Calculations with r2SCAN in VASP are used to determine the share of P replaced by As at which the band gap of CdSnP2 (I-42d) equals 0.78 eV, within a tolerance of 0.04 eV. Each run must use one of the following settings: 0, 25, 50 and 100 %.

The run at 25 % serves as a starting point and gives 0.56 eV.

The value is below the target, and one run alone does not indicate the direction of change. A second run at 100 % gives 0.00 eV.

Since the previous step led away from the target, the next calculation is made at 0 %, with the result 0.79 eV.

This result lies within the tolerance of the target, and the search ends here.

By interpolation, the setting giving exactly 0.78 eV is about 1.1 %.